This experiment searches 11 crystals of space group Immm that contain oxygen for a band gap of 1.008 eV, with a tolerance of 0.080 eV. The band gap of each candidate is obtained separately with PBE in CP2K 2026.2. Structural relaxation preceded these calculations and was done with r2SCAN.

Below is the known mean atomic mass of every candidate.

```
candidate	mean atomic mass (u)
Ag2PdO2	70.83
TaNb3Al4O16	34.32
Lu2TaNbO8	62.65
Sr2PbO3	71.74
HfNb3O8	48.77
HfTi3O8	37.51
Sr2CuO3	47.80
Sr2PdO3	54.94
ZrTi3O8	30.23
Ta3NbAl4O16	41.65
Sr2NiTeO6	45.75
```

Within crystals of space group Immm that contain oxygen, the mean atomic mass and the band gap have so far tended to move in opposite directions, those with a higher mean atomic mass mostly having a smaller band gap. This informs the selection.

1. First to be calculated is Sr2CuO3, with 0.000 eV.
2. Since the value lies below the target, TaNb3Al4O16 is chosen for its lower mean atomic mass of 34.32 u. Its result is 1.436 eV.
3. A straight line through the last two results puts the target at a mean atomic mass of about 38.34 u. Of the remaining candidates, HfTi3O8 (37.51 u) comes nearest, and it gives 1.956 eV.
4. Against the rule of thumb, HfTi3O8 lies further from the target than before. The mean atomic mass evidently does not decide the matter alone, and the search goes on. Since the value lies above the target, Sr2NiTeO6 is chosen for its higher mean atomic mass of 45.75 u. Its result is 1.019 eV.

This is the crystal that was sought, and the search ends.